This entry records a search for the share of In replaced by Au at which In2O3 (R-3c) has a gap between filled and empty levels of 1.40 eV, to within 0.06 eV. All runs use N12 in VASP. Calculations could be carried out only at the following settings: 0, 3.57, 6.25 and 25 %.

The initial run at 3.57 % returned 0.34 eV. As the value is too low and the direction is not yet known, a second point was calculated at 0 %. The result was 1.42 eV. The target is thus met within the tolerance, and the search concludes. Interpolating between the runs, exactly 1.40 eV would be reached at about 0.07 %.